The aim is to find the share of Ag replaced by Sb at which the volume per atom of Ag (fcc) reaches 27.775 Å³, within 0.500 Å³. This is determined by calculations with PBE in the unnamed plane-wave code. Calculations can be carried out only at the following settings: 0, 25, 50, 75 and 100 %.

The first run, at 75 %, gives 25.664 Å³. The value lies below the target. To establish the direction, a second run is made at 100 %, with the result 27.523 Å³. This satisfies the tolerance. In total the search comprised two runs.